# Selection from crystals of four elements for a given onset of strong absorption

Which of 8 crystals of four elements has an onset of strong absorption of 2.116 eV, within 0.070 eV? Onset of strong absorption is calculated one candidate at a time with mTASK in VASP. Structures were relaxed beforehand with r2SCAN. From earlier calculations, the candidates have the following band gaps.

```
candidate           band gap (eV)
Sc2In2P3F3 (C2)               1.4
CaMg2PN (P4/mmm)              1.7
Sc2In2Sb3F3 (C2)              0.2
CaMg2AsN (P4/mmm)             1.4
Ga2TeSeS (Cc)                 3.1
CaMg2BiN (P4/mmm)             0.9
CaMg2SbN (P4/mmm)             1.2
SrCaZr2O6 (P4/mmm)            4.9
```

In earlier results for crystals of four elements, the onset of strong absorption is mostly higher when the band gap is larger. This is used to pick candidates. Run 1 is Sc2In2P3F3, with onset of strong absorption at 2.523 eV. To bring the result down, CaMg2SbN was tried, having a smaller band gap of 1.2 eV. It gives 2.148 eV. That meets the target. The search ends with this crystal after two runs.